Which of 10 films that contain zinc has a surface energy of 0.662 J/m², within a tolerance of 0.040 J/m²? To answer this, the surface energy is computed for each candidate in turn with PBEsol in Quantum ESPRESSO.

The mean nearest-neighbour distances of the candidates are known from previous calculations and are given below.

| candidate | crystal structure | film | mean nearest-neighbour distance (Å) |
|---|---|---|---|
| ZnSiP2(11-20) | R3m | 7.5 Å | 2.2224 |
| Zn4CdTe5(11-20) | R3m | 6.5 Å | 2.6116 |
| Mg2ZnO3(10-10) | P-3m1 | 5.2 Å | 1.9595 |
| ZnSnP2(110) | I-42d | 4.0 Å | 2.3539 |
| Zn3CdO4(010) | Cm | 8.3 Å | 1.9507 |
| ZnCdTe2(11-20) | P3m1 | 4.4 Å | 2.6115 |
| MgZn3O4(010) | Cm | 8.1 Å | 1.9190 |
| ZnHgO2(11-20) | P3m1 | 8.3 Å | 1.9452 |
| InGaZnO4(11-20) | R3m | 5.0 Å | 1.9346 |
| ZnTe(11-20) | wurtzite | 8.5 Å | 2.5824 |

Prior results for films that contain zinc suggest that the surface energy is mostly lower where the mean nearest-neighbour distance is larger, and the search makes use of this relation.

Starting with ZnTe(11-20), the calculated surface energy amounts to 0.293 J/m². Because this value is below the target, the next calculation concerns ZnSnP2(110), whose mean nearest-neighbour distance is smaller, at 2.3539 Å. It returns 0.671 J/m². With this value the search is complete, as this crystal meets the requirement.